The question is which share of P replaced by As gives MgGeP2 (I-42d) a formation energy of -0.291 eV/atom, within 0.003 eV/atom. Runs at several settings with PBE in VASP answer it. For reference, the available settings are 0, 25, 50, 75 and 100 %, and no others.

Starting at 100 %, the calculation gives -0.270 eV/atom.

A value above the target at the outermost setting leaves settings on one side only. The next, 50 %, yields -0.293 eV/atom.

With this, the target of -0.291 eV/atom is reached within the tolerance, and no further runs are needed.